GFN1-xTB calculations in tblite 0.8.0 are used to find at which strain along [1-100] under uniaxial stress the volume per atom of Si2Ge3Sn7 (P3m1) equals 28.896 Å³, within 0.010 Å³. The accessible settings are limited to -2.4, -1.6, -0.8 and 0 %, and no intermediate values can be run.

At 0 %, the first run gives 29.142 Å³.

So far the result is too high, and stretching a crystal usually gives it more volume. This points to -0.8 % as the next setting, which yields 29.062 Å³.

Using a straight line through the last two runs, the estimate is about -2.46 %. The nearest setting, -2.4 %, yields 28.890 Å³.

This meets the target of 28.896 Å³ within the tolerance, and no further runs are needed after three runs.